Searching crystals of space group I-4 for a chosen minimum optical phonon frequency

We search 12 crystals of space group I-4 for a minimum optical phonon frequency of 42 cm⁻¹, within 4 cm⁻¹. Candidates are calculated one by one with PET-OMat-S in UPET. From earlier calculations, the candidates have these mean nearest-neighbour distances:

```
candidate    mean nearest-neighbour distance (Å)
HfGe5Pb4                                    2.73
HfC5N8                                      1.40
WMoPb2O8                                    1.95
NaAl2AgTe4                                  2.72
TiZnCu2S4                                   2.31
SnC5N8                                      1.40
SrCdSn2P4                                   2.60
MgCu2SnTe4                                  2.66
CdCuAgSiTe4                                 2.64
NaGa2AgTe4                                  2.73
AlGaCu2Se4                                  2.44
HfMo2SiO8                                   1.89
```

Earlier results for crystals of space group I-4 link the two properties: a larger mean nearest-neighbour distance usually means a lower minimum optical phonon frequency. We use this to choose.

First comes NaGa2AgTe4, with a result of 25 cm⁻¹. This lies below the target. We move to a smaller mean nearest-neighbour distance and pick AlGaCu2Se4 (2.44 Å). It gives 58 cm⁻¹. A linear estimate from the last two points gives a mean nearest-neighbour distance of about 2.58 Å. Of those left, SrCdSn2P4 comes nearest, with 2.60 Å. It gives 45 cm⁻¹. This is the crystal we looked for.